Using UPET with PET-OMat-S, the mean nearest-neighbour distance is calculated for one of 13 crystals of space group P2/m after another, until one comes within 0.03 Å of 2.62 Å.

To guide the choice, the mean atomic mass is known for all candidates:

| candidate | mean atomic mass (u) |
|---|---|
| Ti3W | 81.9 |
| TiVW2 | 116.6 |
| ZrNb2MoN4 | 53.6 |
| GaAlAs2 | 61.6 |
| Al3WN4 | 40.1 |
| ZrHf2MoN4 | 75.0 |
| LuScBiP | 115.0 |
| Zn2PbN2 | 73.2 |
| Zr6HfTiN8 | 55.4 |
| HfCr2AlN4 | 45.7 |
| AgAu3Sb | 164.1 |
| ScAlIn2N4 | 44.7 |
| TaNb2N3 | 68.1 |

Among crystals of space group P2/m, a higher mean atomic mass has mostly gone with a larger mean nearest-neighbour distance in earlier results. That is a useful guide for picking the next candidate. The first crystal calculated is Al3WN4. Its mean nearest-neighbour distance is 2.04 Å. That is below the target. Next comes LuScBiP, with a higher mean atomic mass of 115.0 u, and it gives 2.80 Å. That is above the target. Next comes Ti3W, with a lower mean atomic mass of 81.9 u, and it gives 2.71 Å. A straight line through the last two results puts the target at a mean atomic mass of about 48.8 u. Of the candidates left, HfCr2AlN4 comes nearest, at 45.7 u, and gives 2.08 Å. A linear estimate from the last two results points to a mean atomic mass of about 76.7 u. ZrHf2MoN4, at 75.0 u, is the nearest of those left, and its result is 2.23 Å. Here the search comes to an end. Going by the rule that guided it and the results in hand, the crystal being sought would have a mean atomic mass between 75.0 u and 81.9 u. None of the candidates still untried falls there. For reference, the closest result was 2.71 Å, obtained for Ti3W.